Screening films that contain gallium by electron affinity

We look for an electron affinity of 4.66 eV, to within 0.10 eV, among 13 films that contain gallium, calculating the candidates one by one with PBEsol in VASP.

From earlier calculations, the band gap of each candidate is already known, and the table below lists these values.

```
candidate            crystal structure                    film  band gap (eV)
AlGa2AsP2(100)                   I-4m2                   5.9 Å          0.195
Ga2SeS2(010)                        Cc                  13.1 Å          1.431
Ga2AsP(100)                     Pmn2_1                   3.9 Å          1.632
TaGaO4(010)                       P2/c                  16.7 Å          3.253
GaIn2SbAs2(010)                   Imm2                  12.9 Å          0.524
ScGa2N3(10-10)                       –  8 Å, Sc at the surface          1.473
GaIn2As3(11-20)                   P3m1                   6.3 Å          0.328
GaAlP2(110)                      I-42d                   7.7 Å          1.208
AlGa4AsP4(11-20)                   R3m                   5.8 Å          0.298
Sc2Al5Ga3N10(11-20)                  –  8 Å, Sc at the surface          2.318
Ga2InSb3(100)                     Imm2                   8.8 Å          0.571
Ga3AlN4(010)                        Cm                   7.9 Å          1.942
GaInP2(110)                      I-42d                   4.0 Å          1.747
```

Earlier results for films that contain gallium show that those with a larger band gap mostly have a smaller electron affinity, and we use this to guide the choice.

We start with AlGa2AsP2(100), which gives 5.09 eV. The result is above the target, so we pick a crystal with a larger band gap. Ga2InSb3(100), at 0.571 eV, gives 3.98 eV. From the last two results, a straight line reaches the target at a band gap of about 0.341 eV. We take GaIn2As3(11-20) (0.328 eV), the nearest remaining candidate, and get 4.64 eV. Its value matches the target of 4.66 eV within the tolerance, so this is the crystal the search was meant to find.